Search over strain along [010] under uniaxial stress for the transverse strain of La3Al2FeO9 (Cmmm)

The question was at which strain along [010] under uniaxial stress the transverse strain of La3Al2FeO9 (Cmmm) reached -0.33 %, within 0.03 %. It was answered with PET-OMat-S calculations in UPET. Runs were available for -1.6, -0.8, +0.8 and +1.6 %, and only for these.

The search began at -1.6 %, which gave 0.36 %.

It is known that a crystal that is stretched in one direction usually shrinks across it. With the value too high, +0.8 % was chosen next and gave -0.16 %.

Taking a straight line through the previous two runs, the target lay at about +1.58 %. +1.6 % was the nearest setting available and gave -0.31 %.

This lay close enough to -0.33 %, and the search was ended after three runs.